Using Stillinger-Weber in LAMMPS, we look for the biaxial strain in the (010) plane at which Zn6Te5S (Cm) reaches a mean nearest-neighbour distance of 2.5437 Å, allowing a deviation of 0.0020 Å. Runs exist for -1, 0, +1 and +2 % and for no other settings, so the question has to be answered on this grid.

We start at +2 % and obtain 2.5652 Å. As stretching a crystal usually moves its atoms apart, and the present value is too high, the search moves towards +1 %. With this setting we obtain 2.5554 Å. A linear estimate based on the last two runs places the target at roughly −0.2 %. At 0 %, the closest setting we can use, the result is 2.5443 Å. With this value inside the tolerance, the search is complete after three runs.